**Screening of films with (010) faces for a target ionisation energy**

The task is to find which of 13 films with (010) faces has an ionisation energy of 4.812 eV, within 0.090 eV. Single-candidate runs with HSE06@PBE in GPAW are used. The calculations used structures previously relaxed with r2SCAN. The band gap of each candidate, known from earlier calculations, is listed below.

| candidate | crystal structure | film | band gap (eV) |
|---|---|---|---|
| Al2GaAs2P(010) | Imm2 | 17.8 Å | 1.68 |
| PbF2(010) | Pnma | 5.8 Å | 5.66 |
| TaNbO5(010) | P2_1/m | 9.6 Å | 4.07 |
| Si3Sn(010) | Fmm2 | 9.6 Å, H-capped | 1.26 |
| ZrO2(010) | P2_1/c | 7.8 Å | 3.56 |
| BeCd4Te3Se2(010) | Cm | 6.5 Å | 2.34 |
| AlGa2As3(010) | Imm2 | 18.1 Å | 1.50 |
| LaLuO3(010) | P2_1/m | 5.6 Å | 3.89 |
| SiGe(010) | Cm | 7.9 Å, H-capped | 1.82 |
| Na3BiO4(010) | P2/c | 13.4 Å | 2.55 |
| Cd2HgTe2S(010) | Imm2 | 4.5 Å | 1.87 |
| ZnCdSe2(010) | Pmc2_1 | 14.4 Å | 2.09 |
| BiSI(010) | Pnma | 4.2 Å | 3.02 |

In earlier results for films with (010) faces, band gap and ionisation energy mostly rise together, with a larger band gap corresponding to a higher ionisation energy. Candidates are chosen accordingly. The first candidate is SiGe(010). Its ionisation energy comes out as 4.927 eV. Too high. Moving to a smaller band gap, Al2GaAs2P(010) (1.68 eV) is calculated next and gives 5.660 eV. Contrary to the rule, Al2GaAs2P(010) lies further from the target than the previous candidate, so the band gap does not determine the result alone. Since the result exceeds the target, the search turns to Si3Sn(010), whose band gap is smaller, at 1.26 eV. Its result is 4.792 eV. This crystal satisfies the tolerance for the target value 4.812 eV, which ends the search after three runs.